We're looking through 14 crystals of space group Amm2 for a Debye temperature of 494 K, with a tolerance of 10 K. The Debye temperature of each candidate is calculated with MACE-MPA-0 in MACE 0.3.16 as we go.

Here is the mean nearest-neighbour distance for every candidate, taken from earlier calculations:

```
candidate,mean nearest-neighbour distance (Å)
Ga3InSb3As,2.65
PdWMoSi3,2.56
Li8TiSnO8,1.93
Y2Re4SiGeC2,2.21
Pd3PtSi2Ge2,2.52
AlInAs2,2.76
Ag3Ru3Mo2,2.64
W2MoN3,2.16
GaIn3Sb3P,2.70
ZrNbGe2O6,1.96
Sc2ZrRu3P3,2.54
Mg2ZnCdO4,2.01
Ba3LaTaAl3O12,2.11
CoCu,2.50
```

Going by earlier results for crystals of space group Amm2, those whose mean nearest-neighbour distance is larger mostly have a Debye temperature that is lower. That steers the next pick. The first candidate is Ag3Ru3Mo2, and it gives 280 K. This undershoots. The search turns to Ba3LaTaAl3O12, whose mean nearest-neighbour distance is smaller at 2.11 Å. The result is 500 K. This is the crystal that meets 494 K, and we stop.